### Finding a crystal with a given longitudinal speed of sound among crystals of space group P2/m

Here is a search problem. Which of these 17 crystals of space group P2/m has a longitudinal speed of sound of 7.42 km/s to within 0.20 km/s? We answer it with VASP at the PBEsol level, one candidate after another. Here is the volume per atom of each candidate, taken from earlier calculations.

```
candidate   volume per atom (Å³)
ScAg2BiS4                   20.0
TiAl                        15.9
ScAg2AsS4                   18.3
Na4MgCdCl8                  22.5
ScAlCu2O4                   11.3
Sc2AlInN4                   10.9
TiMo3                       15.3
Mg4GaCuO6                    9.6
CaY2Te2Se2                  30.5
ScAg2SbS4                   19.4
ZrHf3O8                     12.4
Y3Sc2AlN6                   12.3
Hf2GeSnO8                   11.6
YScAlN3                     11.4
GaInB2N4                    11.2
PtSnO4                      11.5
AlGaCu2O4                   10.4
```

Earlier results for crystals of space group P2/m show that those with a larger volume per atom mostly have a lower longitudinal speed of sound. We use this to guide the choice.

1. The first candidate is AlGaCu2O4. Its longitudinal speed of sound comes out as 6.85 km/s.
2. This is too low, so a crystal with a smaller volume per atom is chosen next: Mg4GaCuO6, with a volume per atom of 9.6 Å³. It gives 7.40 km/s.

This crystal fits the target, and the search is done.